### Finding the pressure that gives AgHF2 (R-3m) the wanted mean nearest-neighbour distance

The aim is to locate the pressure for which AgHF2 (R-3m) has a mean nearest-neighbour distance of 1.448 Å, accurate to 0.002 Å, and UPET 0.3.1 calculations at the PET-MAD-S 1.6 level serve this purpose. Because runs can be performed only at 0, 4, 8 and 12 GPa, the discussion that follows is confined to these settings.

The opening run is made at 0 GPa and returns 1.465 Å. The result so far was too high, and since pressure usually brings the atoms closer together, the next run used 4 GPa, which gave 1.448 Å. This lies within the tolerance, and the search ended there.